**Picking a crystal by its density from crystals of the CdI2 type**

Which of these 12 crystals of the CdI2 type has a density of 3.037 g/cm³, within 0.200 g/cm³? We calculate the density for one candidate at a time, using rVV10 in the unnamed plane-wave code.

The table below lists the mean atomic mass of each candidate, which we already know.

```
candidate	mean atomic mass (u)
VCl2	41
HfO2	70
CdI2	122
HfS2	81
CoI2	104
FeCl2	42
NiS2	41
GeCl2	48
SnSe2	92
HfSe2	112
HfTe2	145
SnTe2	125
```

Here is a helpful pattern from earlier results: among crystals of the CdI2 type, the mean atomic mass and the density mostly rise together. So we let the mean atomic mass guide our choice. We begin with CoI2, and the result is 5.650 g/cm³. To bring the value down, we go to a crystal with a lower mean atomic mass: GeCl2, at 48 u. This gives 3.068 g/cm³. This crystal matches the target of 3.037 g/cm³, so we are done after two runs.